The strain along [111] under uniaxial stress is sought at which AlN (zinc blende) has a maximum zone-centre phonon frequency without LO shift of 655 cm⁻¹ within 1 cm⁻¹. Each run is a PBE+D4 calculation in VASP 6.6.1. Runs can be performed at -0.75, 0, +0.75 and +1.5 % and at no other setting.

At 0 %, the first result is 658 cm⁻¹.

The value is too high. With only one run, the direction is unknown, so +0.75 % is tried next and gives 655 cm⁻¹. The target 655 cm⁻¹ is met within the tolerance, which ends the search after two runs.